**Target electron affinity of CsCl (rock salt) and the corresponding thickness of a film with (110) faces**

Calculations with PBE in Quantum ESPRESSO were used to find the thickness of a film with (110) faces at which CsCl (rock salt) attains an electron affinity of 1.44 eV, within 0.01 eV. Results can be obtained at 7.5, 12.5, 17.5 and 22.5 Å, and at no other settings.

Initially, a value of 1.26 eV was obtained at 22.5 Å.

With the first run placed at the end of the range and its value found to be too low, the settings on one side were excluded. The calculation at 17.5 Å followed and gave 1.28 eV.

The last step went in the right direction but not far enough, so the next run was made further on, at 12.5 Å. It gave 1.32 eV.

The change was in the correct direction but insufficient. A run at 7.5 Å, further along, gave 1.44 eV.

With this, the target was reached to within the tolerance after four runs in total.